## Which biaxial strain in the (0001) plane gives Co9Rh2Ir (P-62m) the required volume per atom

We search for the biaxial strain in the (0001) plane that brings the volume per atom of Co9Rh2Ir (P-62m) to 12.10 Å³ within 0.02 Å³, using PBE in VASP 6.6.1. The available runs cover 0, +0.75, +1.5 and +2.25 % and no settings in between.

We start at +1.5 % and obtain 12.23 Å³. The current result is too high, and stretching a crystal usually gives it more volume. The search therefore tries 0 % next and obtains 11.98 Å³. A linear estimate from the last two results points to roughly +0.72 %, so the next run goes to +0.75 %, the closest available setting, and returns 12.11 Å³. This is close enough to 12.10 Å³ to meet the tolerance, so no further runs follow.